**Selecting among crystals that contain lead by minimum direct gap**

We seek, among 13 crystals that contain lead, a crystal whose minimum direct gap equals 3.733 eV to within 0.100 eV, calculating the minimum direct gap of each candidate in turn with GPAW using HSE06@PBE. All crystals were first relaxed at the PBE level, and these structures were then used throughout.

The mean atomic mass of every candidate is already known and is listed in the following table.

<table>
<tr><th>candidate</th><th>mean atomic mass (u)</th></tr>
<tr><td>CaHf2PbO6 (P4/mmm)</td><td>70.03</td></tr>
<tr><td>HfAl2PbO6 (P4/mmm)</td><td>53.56</td></tr>
<tr><td>CdPb2Cl6 (I4/mmm)</td><td>82.17</td></tr>
<tr><td>Pb3SeS2 (Imm2)</td><td>127.45</td></tr>
<tr><td>PbBrCl (P4/nmm)</td><td>107.52</td></tr>
<tr><td>Cs2BaPbBr6 (P4/mmm)</td><td>108.98</td></tr>
<tr><td>CsPbICl2 (Pmmm)</td><td>107.58</td></tr>
<tr><td>SrPbTe2 (R-3m)</td><td>137.50</td></tr>
<tr><td>Pb2TeSe (R-3m)</td><td>155.24</td></tr>
<tr><td>SrSn2PbO6 (Fm-3m)</td><td>62.82</td></tr>
<tr><td>Mg2Pb4SeS5 (P3m1)</td><td>93.06</td></tr>
<tr><td>Pb4TeS3 (C2/m)</td><td>131.57</td></tr>
<tr><td>SrZrHfPbO6 (R3m)</td><td>66.05</td></tr>
</table>

Since earlier results for crystals that contain lead show that those with a higher mean atomic mass mostly have a smaller minimum direct gap, the mean atomic mass of each candidate offered a guide to where its minimum direct gap would lie.

SrPbTe2 is taken as the first candidate and yields 2.061 eV.

Because the last value is too low, PbBrCl is chosen next for its lower mean atomic mass of 107.52 u, yielding 3.852 eV.

On a linear estimate from the two latest results, the target corresponds to a mean atomic mass of roughly 109.51 u, so Cs2BaPbBr6 (108.98 u), the closest of those left, is calculated next and yields 3.091 eV.

Since the target is undershot, the next candidate is CsPbICl2, whose mean atomic mass is lower at 107.58 u, and it returns 3.670 eV.

The crystal thus satisfies the requirement, and the search concluded after four runs.